Among 8 crystals that contain magnesium, I looked for one with a bulk modulus of 49 GPa to within 4 GPa, running PBEsol in VASP 6.6.1 on one candidate after the other.

Earlier calculations give the mean nearest-neighbour distance for every candidate, listed below.

```
candidate   structure  mean nearest-neighbour distance (Å)
Mg3BeSe4        P-43m                               2.3805
MgCdF4           Cmmm                               2.0354
Mg3In      Cu3Au type                               3.1481
Mg2SeS           R-3m                               2.6482
Sr2MgSO6        Fm-3m                               1.9216
MgInHC         P4/mmm                               2.1957
MgPbS2           R-3m                               2.7163
Mg2ZnCdO4        R-3m                               2.1493
```

Among crystals that contain magnesium, a larger mean nearest-neighbour distance has mostly gone with a lower bulk modulus in earlier results, so the next candidate is chosen accordingly. Starting with Sr2MgSO6, the calculated bulk modulus is 151 GPa. The last result lies above the target. Going to a larger mean nearest-neighbour distance, the choice is MgPbS2 with 2.7163 Å, giving 68 GPa. To bring the value down, the next candidate has a larger mean nearest-neighbour distance: Mg3In (3.1481 Å). The result is 43 GPa. The closest we got was 43 GPa for Mg3In. Based on the computed values and the rule the search followed, the mean nearest-neighbour distance we are looking for should lie between 2.7163 Å and 3.1481 Å. There is no untried candidate in that range, so the search stops here.